Search among crystals that contain arsenic for a wanted band gap

The question was which of 16 crystals that contain arsenic would give a band gap of 1.562 eV, with a tolerance of 0.060 eV. Candidates were calculated one after the other with B3LYP in VASP 6.6.1. Structural relaxation had been carried out earlier with PBEsol, and the relaxed structures were used as given.

The following table lists the mean atomic mass, already known for each candidate.

```
candidate,structure,mean atomic mass (u)
AlInAsP,Pm,61.9
Ga2AsP,Pmc2_1,61.3
AlIn3As4,P3m1,83.9
CsLuScAsC,P4mm,88.0
AlGaAsP,Pmc2_1,50.7
AlInAs2,R3m,72.9
Al2In2AsP3,Amm2,56.4
GaInAsP,Cm,72.6
GaAl3As4,P-43m,56.3
CaCd2As2,P-3m1,82.9
Ga3SbAs2,I-4m2,80.1
Al2SbAs,R3m,62.7
Tl3AsS3,R3m,112.0
AlGaIn2As4,R3m,78.3
As2O3,Pccn,39.6
Al6SbAs3P2,Cm,47.5
```

For crystals that contain arsenic, earlier results had shown that the mean atomic mass and the band gap mostly moved in opposite directions, with a higher mean atomic mass giving a smaller band gap. We relied on this when choosing.

1. We started with AlIn3As4, which gave 1.192 eV.
2. With the result too low, we chose AlGaIn2As4, whose mean atomic mass of 78.3 u was lower. Its calculation gave 0.925 eV.
3. AlGaIn2As4 did not follow the rule of thumb, and its result ended further from the target. The mean atomic mass therefore did not fully decide the outcome, and we carried on. Since the value was too low, the next candidate had a lower mean atomic mass. This was Al2SbAs, with a mean atomic mass of 62.7 u, and it gave 1.574 eV.

With this result close enough to 1.562 eV, the search among the crystals was complete.